# Search for a target volume per atom among crystals of space group Pmmm that contain silicon

Using PET-OMAD-S in UPET 0.3.1, the volume per atom of 13 crystals of space group Pmmm that contain silicon is calculated one candidate at a time until one lies within 0.30 Å³ of 14.31 Å³.

The table below gives the known mean atomic mass of every candidate.

| candidate | mean atomic mass (u) |
|---|---|
| Hf7NbSi8 | 98 |
| HfSi2GeO8 | 36 |
| HfTi3Si4 | 54 |
| Zr2SiGeO8 | 34 |
| Hf2TaNbSi4 | 93 |
| ZrTi2TaSi4 | 60 |
| TiSi3O8 | 22 |
| HfTi2VSi4 | 55 |
| Hf2SiGeTe8 | 123 |
| HfWSiGe | 116 |
| Ta3NbSi4 | 94 |
| TaNbV2Si4 | 61 |
| Ti3VSi4 | 38 |

Earlier results for crystals of space group Pmmm that contain silicon show that those with a higher mean atomic mass mostly have a larger volume per atom. This trend guides the choice of candidates.

1. Starting with HfWSiGe, the result is 16.14 Å³.
2. This is too high, so a crystal with a lower mean atomic mass is next: Hf7NbSi8, with a mean atomic mass of 98 u. It gives 16.99 Å³.
3. Contrary to the rule of thumb, Hf7NbSi8 lies further from the target. The mean atomic mass alone does not decide the result, and the search goes on. Being above the target, this calls for a lower mean atomic mass. Hf2TaNbSi4, at 93 u, gives 16.31 Å³.
4. Being above the target, this calls for a lower mean atomic mass. TaNbV2Si4, at 61 u, gives 14.11 Å³.

This crystal satisfies the tolerance and is the one looked for, and the search concludes after four runs.